This section describes a search among 12 crystals of two elements for a maximum zone-centre phonon frequency without LO shift of 342 cm⁻¹ (tolerance 20 cm⁻¹). Candidates were calculated sequentially with revPBE+D3 in SIESTA 5.4.2.

Earlier calculations provide the mean nearest-neighbour distance for every candidate. These values are collected in the following table.

```json
[
  {"candidate": "LaCl3", "structure": "P6_3/m", "mean nearest-neighbour distance (Å)": 2.9505},
  {"candidate": "ZnO", "structure": "wurtzite", "mean nearest-neighbour distance (Å)": 2.0020},
  {"candidate": "HgS", "structure": "wurtzite", "mean nearest-neighbour distance (Å)": 2.5444},
  {"candidate": "LaBr3", "structure": "P6_3/m", "mean nearest-neighbour distance (Å)": 3.1410},
  {"candidate": "HgSe", "structure": "wurtzite", "mean nearest-neighbour distance (Å)": 2.6646},
  {"candidate": "BN", "structure": "wurtzite", "mean nearest-neighbour distance (Å)": 1.5640},
  {"candidate": "Cu2O", "structure": "Pn-3m", "mean nearest-neighbour distance (Å)": 1.8640},
  {"candidate": "ZnSe", "structure": "wurtzite", "mean nearest-neighbour distance (Å)": 2.4665},
  {"candidate": "HgTe", "structure": "wurtzite", "mean nearest-neighbour distance (Å)": 2.8326},
  {"candidate": "LaI3", "structure": "P6_3/m", "mean nearest-neighbour distance (Å)": 3.3409},
  {"candidate": "ZnS", "structure": "wurtzite", "mean nearest-neighbour distance (Å)": 2.3363},
  {"candidate": "CdS", "structure": "zinc blende", "mean nearest-neighbour distance (Å)": 2.5191}
]
```

The choice of the next candidate draws on earlier results for crystals of two elements, in which a larger mean nearest-neighbour distance was mostly accompanied by a lower maximum zone-centre phonon frequency without LO shift.

We began with CdS, obtaining a maximum zone-centre phonon frequency without LO shift of 250 cm⁻¹. As the result falls short of the target, we turned to ZnSe, whose mean nearest-neighbour distance is smaller (2.4665 Å). The calculated value is 226 cm⁻¹. The calculation for ZnSe runs counter to the rule of thumb, indicating that factors other than the mean nearest-neighbour distance also play a role. Being below the target, this result points to a smaller mean nearest-neighbour distance. ZnS, with 2.3363 Å, was therefore calculated next and gives 349 cm⁻¹. Its value matches the target of 342 cm⁻¹ within the tolerance, so this is the crystal being looked for.